Which of the crystals of space group P4/nmm has the wanted volume per atom

Here is how I searched 14 crystals of space group P4/nmm for a volume per atom of 12.280 Å³, within 0.500 Å³. The runs used PBE in VASP, one candidate at a time. The mean atomic mass is already known for every candidate. Here it is:

```
candidate  mean atomic mass (u)
VAlN                         31
CuPt                        129
VPdGe                        77
ScTiN2                       30
ScPdC2                       44
LaGa2Pd2                     98
TiWN                         82
ZrNiP2                       53
NbCr2WN2                     68
CuW                         124
Ag2BrCl                      83
BaAl2NiAu                    89
LaZn2SnAs                    93
LaNiRhGe2                    89
```

For crystals of space group P4/nmm, earlier results show a clear trend. A higher mean atomic mass usually means a larger volume per atom. So I picked candidates with that in mind.

First up was LaGa2Pd2. The result was 20.016 Å³. Too high. Next was ScPdC2, with a lower mean atomic mass of 44 u. The result was 12.216 Å³. This one fits, so I stopped here.